This section describes a search among 9 crystals that contain silicon for a Debye temperature of 385.43 K, with a tolerance of 10.00 K. Calculations are performed with SevenNet-l3i5 in SevenNet 0.13.0, one candidate at a time. Below, each candidate is listed with its volume per atom from earlier calculations.

```
candidate,structure,volume per atom (Å³)
PdPtSiGe,Pm,16.1
TiCoIrSi2,Cmme,14.0
Si5SnPbC5,P3m1,13.7
ZnSiO3,C2/m,9.8
TiTaWSi6,P2,14.1
ZrSiO4,Cmmm,10.7
TaSiC2,P3m1,12.4
MgSiAs2,I-42d,24.1
Ta5AlSiC3,R3m,13.6
```

Earlier results for crystals that contain silicon show that those with a larger volume per atom mostly have a lower Debye temperature. This is used to guide the choice of candidates. The calculation of PdPtSiGe is carried out first and gives 222.25 K. The last result falls short of the target. A candidate with a smaller volume per atom is therefore calculated: TaSiC2 (12.4 Å³), which yields 425.24 K. Drawing a straight line through the last two points, the target should sit near a volume per atom of 13.1 Å³. Ta5AlSiC3 is nearest among those left, with 13.6 Å³, and comes out at 362.26 K. The search was concluded without a match after three runs. Based on the results obtained and the rule used to guide the search, the sought crystal is expected to have a volume per atom between 12.4 Å³ and 13.6 Å³, but none of the untried candidates falls within this range. The closest result was obtained for Ta5AlSiC3, with 362.26 K.